Screening crystals of space group I-4m2 that contain arsenic for a given minimum direct gap

The aim is to find which of 13 crystals of space group I-4m2 that contain arsenic has a minimum direct gap of 1.734 eV, within 0.060 eV. The minimum direct gap is calculated with PBE0 in VASP, one candidate at a time. Structural relaxation was done separately, with PBEsol, before the properties were calculated.

Each candidate's mean atomic mass is known beforehand and appears in the following table.

| candidate | mean atomic mass (u) |
|---|---|
| In3SbAs2 | 103 |
| AlIn2As3 | 80 |
| Ga2InB2As5 | 65 |
| Ga3SbAs2 | 80 |
| In3AsP2 | 80 |
| GaIn2As3 | 87 |
| AlGa4As4P | 64 |
| Ga3AsP2 | 58 |
| Al3SbAs2 | 59 |
| Ga3Sb2As | 88 |
| AlB2As3 | 46 |
| AlGa4SbAs4 | 73 |
| AlGa4As4N | 62 |

Among crystals of space group I-4m2 that contain arsenic, a higher mean atomic mass has mostly gone with a smaller minimum direct gap in earlier results, and the search makes use of this.

The calculation for AlB2As3, the first candidate, gives 2.082 eV. Because the last result is too high, the search moves to a crystal with a higher mean atomic mass, namely Ga3AsP2 (58 u). The result is 2.881 eV. The calculation for Ga3AsP2 does not follow the expected trend and takes the result further from the target. This indicates that more than the mean atomic mass is involved, and the search carries on. Since the result is above the target, a crystal with a higher mean atomic mass is chosen next. This is Ga3Sb2As, whose mean atomic mass is 88 u, and its result is 1.290 eV. The result lies below the target, so the search turns to AlGa4SbAs4, whose mean atomic mass of 73 u is lower. Its calculated value is 1.834 eV. This is too high, so the next candidate should have a higher mean atomic mass: AlIn2As3, with 80 u. It gives 1.712 eV. Since this result is within the tolerance of the target value, the search among the candidates is complete.